### Choosing the pressure that gives TiH (P4_2/mmc) a target lattice parameter c

In this exercise we ask at which pressure the lattice parameter c of TiH (P4_2/mmc) reaches 4.486 Å, within 0.003 Å. We answer it with LDA calculations in VASP. The available settings are limited to 0, 2.5, 5, 7.5 and 10 GPa.

At 0 GPa, the first calculation gives 4.548 Å. With the result too high, we use a piece of physics: pressure usually shortens the lattice parameters. That puts the next setting at 5 GPa, and the calculation gives 4.514 Å. The last two runs define a straight line that meets the target at around 9.1 GPa. At 10 GPa, the closest setting, we get 4.485 Å. The result falls within the tolerance, so the search is finished after three runs.